**Selection of a crystal from sheets that contain sulfur by its interlayer binding energy**

An interlayer binding energy of 0.299 J/m², with a tolerance of 0.006 J/m², is to be found among 12 sheets that contain sulfur. Each candidate is calculated separately with r2SCAN+D3(BJ) in VASP 6.6.1.

Earlier calculations provide layer spacing for all candidates, as summarised below.

| candidate | form | layer spacing (Å) |
|---|---|---|
| GaInSeS | parallel, Se over S | 8.7610 |
| GaS | turned 180°, S over a hollow | 7.7793 |
| SnTeS | turned 180°, Te over S | 7.1131 |
| SnSeS | parallel, Se over Sn | 6.2047 |
| SnS2 | turned 180°, S over a deeper S | 5.9892 |
| MoTeS | turned 180°, Te over S | 7.1876 |
| Bi2Te2S | turned 180°, Te over Te | 11.0772 |
| In2SeS | parallel, S over a hollow | 8.3187 |
| GaInS2 | parallel, S over S | 8.6546 |
| HfSeS | turned 180°, Se over Hf | 6.1376 |
| Bi2S3 | parallel, S over a deeper S | 9.3761 |
| TaS2 | parallel, S over a hollow | 6.1202 |

Earlier results for sheets that contain sulfur indicate that those with a larger layer spacing mostly have a lower interlayer binding energy, and the choice was guided by this.

The search begins with TaS2. Its interlayer binding energy comes out as 0.418 J/m². Too high a value is obtained, so the search moves to a larger layer spacing. GaInS2, at 8.6546 Å, gives 0.162 J/m². From a straight line through the two most recent results, a layer spacing of about 7.2983 Å is expected to meet the target. MoTeS, with 7.1876 Å, is nearest among those left and yields 0.302 J/m². The result lies within tolerance, so this is the crystal being searched for.